This study identifies, by calculation, the biaxial strain in the (0001) plane required for the volume per atom of Si7Sn3 (R3m) to equal 23.6 Å³ within 0.1 Å³. All runs use PET-OMAD-S as implemented in UPET. No settings other than -3, -2, -1 and 0 % were included in the calculations.

An initial run at 0 % yields 24.0 Å³. The result to date is too high. It is established that stretching a crystal usually gives it more volume, so the search continues with −2 %, for which a value of 23.3 Å³ is obtained. From a linear estimate through the last two points, the target should lie at roughly −1.1 %. At −1 %, the closest available setting, we obtain 23.6 Å³. Agreement with 23.6 Å³ is thus achieved within the tolerance, concluding the search after three runs.